# A search among crystals of four elements for a wanted value of Debye temperature

The question is which of 14 crystals of four elements has a Debye temperature of 155.2 K, within 10.0 K. The Debye temperature was calculated for one candidate at a time, with MACE-MPA-0 in MACE.

The table below gives the mean nearest-neighbour distance of the candidates, taken from earlier calculations.

| candidate | mean nearest-neighbour distance (Å) |
|---|---|
| AlIn2AsP2 (I-4m2) | 2.5097 |
| NiPt5SiGe3 (Amm2) | 2.4805 |
| Ca2TiPbO6 (P4/mmm) | 2.1535 |
| Cs2Rb2Br2O (I4/mmm) | 2.9843 |
| Mg8Si2GeSn (I4/mmm) | 2.7873 |
| YAl2InO6 (R3) | 1.9982 |
| Hf2NbSiC4 (P3m1) | 2.0517 |
| Sr2HfNbO6 (P4/m) | 2.1855 |
| TaNb3N4O4 (Cm) | 1.9617 |
| Na5Li2AgO4 (C2/m) | 2.1397 |
| HfCoNiSi2 (P4_2/mmc) | 2.3837 |
| ZrTaPC (P4/mmm) | 2.4364 |
| RbHf2GaO6 (P4/mmm) | 2.0833 |
| CeAuBiSb (Pmm2) | 3.1054 |

Among crystals of four elements, a larger mean nearest-neighbour distance has generally gone together with a lower Debye temperature in earlier results. The selection here is guided accordingly.

1. For the first candidate, Ca2TiPbO6, the Debye temperature comes out as 496.0 K.
2. Since the result is above the target, I chose a crystal with a larger mean nearest-neighbour distance, namely Cs2Rb2Br2O (2.9843 Å), which gave 124.9 K.
3. Draw a straight line through the last two points. It reaches the target at a mean nearest-neighbour distance of roughly 2.9165 Å. Mg8Si2GeSn, at 2.7873 Å, is the closest match left. It gives 387.2 K.

After three runs, the search has not found a suitable crystal. The results and the guiding rule place the wanted mean nearest-neighbour distance between 2.7873 Å and 2.9843 Å, yet no candidate left to try lies in that interval. The nearest value came from Cs2Rb2Br2O, with 124.9 K.